### Finding the uniaxial strain along z that gives InAs (zinc blende) a chosen pressure

Calculations with r2SCAN, run in the unnamed plane-wave code, can tell us at which uniaxial strain along z the pressure of InAs (zinc blende) comes to -0.8 GPa, within a tolerance of 0.1 GPa. The calculations can only be carried out at a fixed set of settings, namely +0.5, +1, +1.5, +2, +2.5 and +3 %.

A first calculation at +0.5 % yields -0.3 GPa. With the current result too high, physics offers a clear hint: stretching a crystal lowers the pressure in it. Following that hint, the search moves to +1 %, which gives -0.6 GPa. Following a straight line through the latest two runs leads to roughly +1.33 %. At +1.5 %, the closest setting, the value is -0.8 GPa. The search ends at +1.5 %, where the result of -0.8 GPa meets the target, after three runs.